Using UPET with PET-MAD-S 1.6, we search for the strain along [001] under uniaxial stress that brings the mean nearest-neighbour distance of Li2Te (antifluorite) to 2.8244 Å within 0.0006 Å. The accessible settings are restricted to 0, +0.75, +1.5 and +2.25 %.

Starting at 0 % gives 2.8126 Å.

With the value too low, the next step follows from physics: stretching a crystal usually moves its atoms apart. Hence +1.5 %, giving 2.8202 Å.

From a straight line through the last two points, the target lies near +2.33 %. The run at +2.25 %, closest to it, yields 2.8240 Å.

This meets the target of 2.8244 Å within tolerance, ending the search after three runs.

All runs described above are listed below in the order performed.

<table>
<tr><th>strain (%)</th><th>mean nearest-neighbour distance (Å)</th></tr>
<tr><td>0</td><td>2.8126</td></tr>
<tr><td>1.5</td><td>2.8202</td></tr>
<tr><td>2.25</td><td>2.8240</td></tr>
</table>